### Finding the thickness of a film with (101) faces that gives NiIrSn4 (P4/mmm) a chosen mean nearest-neighbour distance

At which thickness of a film with (101) faces does the mean nearest-neighbour distance of NiIrSn4 (P4/mmm) reach 2.6767 Å, within 0.0009 Å? Calculations with PBEsol in the unnamed plane-wave code answer this. Calculations are available only at the following settings: 3.6, 7.2, 10.9 and 14.5 Å.

We start at 7.2 Å and obtain 2.6720 Å. This is too low, and a single run does not show which way to go. So a second run is made at 3.6 Å. It gives 2.6609 Å. Since the last step went the wrong way, we switch to the other side. At 14.5 Å the result is 2.6795 Å. Since the target falls between the values at 7.2 Å and 14.5 Å, we try 10.9 Å, which lies between them, and obtain 2.6768 Å. The result lies within the tolerance, so no further runs are needed.